# Finding the biaxial strain in the (001) plane that gives MnPS3 (C2/m) the band gap I want

To find the biaxial strain in the (001) plane at which MnPS3 (C2/m) has a band gap of 0.807 eV (within 0.010 eV), I ran a series of rev-vdW-DF2 calculations with VASP 6.6.1. Runs are only possible at -3, -1.5, 0, +1.5 and +3 %, so the answer has to come from one of those settings.

At +1.5 %, the first result is 0.992 eV. That is too high, and since a single run does not show which way to go, a second run was made at 0 %, giving 0.930 eV. A linear estimate from the last two results points to roughly -3.0 %. Running at -3 %, the nearest setting to that, gives 0.804 eV. That falls within the tolerance, so no further runs are needed.